Among 10 crystals of space group Pmm2, one with a Debye temperature of 349.85 K within 9.00 K is sought. The calculations use PET-OMat-S in UPET 0.3.1, one candidate at a time. Each candidate's mean nearest-neighbour distance, taken from earlier calculations, appears in the following table.

| candidate | mean nearest-neighbour distance (Å) |
|---|---|
| Al2CoNi | 2.453 |
| Zr2PdPtSiGe | 2.644 |
| Al6Sb3As2P | 2.519 |
| Si5Pb3 | 2.504 |
| FeNi2Pd | 2.532 |
| AlTlAsP | 2.492 |
| NiW | 2.573 |
| Co6CuPd | 2.465 |
| HfVW2Si4 | 2.558 |
| VCrN2 | 2.031 |

For crystals of space group Pmm2, earlier results indicate that Debye temperature mostly falls where mean nearest-neighbour distance is larger. The search uses this to pick candidates. A first calculation on Al2CoNi yields 481.47 K. Too high. Next is HfVW2Si4, whose mean nearest-neighbour distance of 2.558 Å is larger, with a result of 346.47 K. The search is complete after two runs, since this crystal meets the target.